## Biaxial strain in the (11-20) plane and the bulk modulus of BP (wurtzite): locating a target value

The task is to find the biaxial strain in the (11-20) plane at which BP (wurtzite) has a bulk modulus of 152 GPa. A deviation of 1 GPa is allowed. Each run is a calculation with PBEsol, done in Quantum ESPRESSO 7.5. Only the following settings can be computed: 0, +0.8, +1.6 and +2.4 %.

We start at 0 %. The result is 170 GPa. Since the first run sits at the end of the range and gives a value that is too high, only one direction is open. We try +0.8 %. This gives 161 GPa. Fit a straight line to the last two points. The target falls at about +1.60 %. So the next run is at +1.6 %. It gives 152 GPa. That is within the tolerance, and no further run is needed.